This search sought the biaxial strain in the (11-20) plane giving ZnCdO2 (R3m) an in-plane stress of -0.9 GPa, within 0.2 GPa. All runs used PBE with VASP 6.6.1. Runs were possible only at -1, -0.5, +0.5 and +1 %.

At +0.5 %, the first run gave 0.8 GPa. The value so far was too high. Since more stretching needs more tensile stress, the next run used -1 %, which gave -1.5 GPa. A straight line through the last two runs reached the target at about -0.61 %. The nearest available setting, -0.5 %, gave -0.8 GPa. That met the target of -0.9 GPa within the tolerance, which closed the search.

The runs were carried out in the following order.

| strain (%) | in-plane stress (GPa) |
|---|---|
| 0.5 | 0.8 |
| -1 | -1.5 |
| -0.5 | -0.8 |